At what biaxial strain in the (11-20) plane does the density of AlN (wurtzite) come to 3.33 g/cm³, within a tolerance of 0.01 g/cm³? This is settled by calculations at the PBE level in VASP. Calculations are, however, available only at -4.5, -3, -1.5 and 0 %, so the answer must be drawn from these settings alone.

The first run, at 0 %, gives 3.20 g/cm³. It is known that stretching a crystal usually lowers its density. As the result obtained so far is too low, the search moves accordingly to −3 %, where the value is 3.33 g/cm³. This falls within the tolerance, and the search concludes after two runs.